Screening films with (10-10) faces that contain nitrogen for a chosen ionisation energy

Task: find which of 10 films with (10-10) faces that contain nitrogen had an ionisation energy of 6.485 eV, within 0.050 eV. The ionisation energy was calculated with HSE06@PBE in GPAW, one candidate at a time. Structures used here came from an earlier relaxation with PBE. The band gap of each candidate was already known from earlier calculations:

```
candidate,crystal structure,film,band gap (eV)
GaN(10-10),–,"11 Å, Ga at the surface",2.635
Al5InN6(10-10),P31m,9.6 Å,3.580
AlGa2In3N6(10-10),P31m,10.1 Å,1.717
Al5GaN6(10-10),P31m,9.4 Å,4.032
In2AsN(10-10),–,"8 Å, N at the surface",0.578
BN(10-10),wurtzite,19.9 Å,5.266
Ga3InN4(10-10),–,"11 Å, In at the surface",1.385
AlN(10-10),P6_3/mmc,5.7 Å,2.898
AlIn5N6(10-10),P31m,15.8 Å,1.223
AlGa5N6(10-10),P31m,9.6 Å,3.151
```

For films with (10-10) faces that contain nitrogen, earlier results showed band gap and ionisation energy rising together: where the band gap was larger, the ionisation energy was mostly higher as well. The candidates were chosen accordingly.

First candidate: AlIn5N6(10-10). Its ionisation energy came out as 6.005 eV. Below target, so the search went to GaN(10-10), whose band gap of 2.635 eV is larger. Result: 6.510 eV. The value fell within the tolerance, so the search ended with this crystal.